## Matching a wanted band gap across crystals of space group I-42d

Target: a band gap of 2.52 eV within 0.10 eV, among 13 crystals of space group I-42d. Each candidate is calculated in turn with LDA in VASP. Earlier calculations give the volume per atom of each candidate:

```
candidate  volume per atom (Å³)
Ga2SiS                   20.760
AlCuSe2                  20.806
MgTiN2                   12.107
MgSiN2                   10.403
SiO2                     14.835
TiSi2N4                  10.256
MgZnO2                   11.982
BeSiN2                    8.181
CuBS2                    13.483
SnS2                     25.136
MgSiP2                   20.373
BeCN2                     5.966
ZnSnP2                   21.788
```

For crystals of space group I-42d, earlier results link a larger volume per atom mostly to a smaller band gap. The choice of candidates follows this.

Starting with BeCN2: band gap 3.75 eV.

Above the target, so a larger volume per atom is tried next. MgZnO2, at 11.982 Å³, gives 2.11 eV.

The last two results, joined linearly, point to a volume per atom of about 10.478 Å³. Of those left, MgSiN2 is closest (10.403 Å³). Result 3.37 eV.

Search ended without a match after three runs. The results so far and the search rule place the wanted volume per atom between 10.403 Å³ and 11.982 Å³, but no untried candidate falls in that range. Closest result: MgZnO2, with 2.11 eV.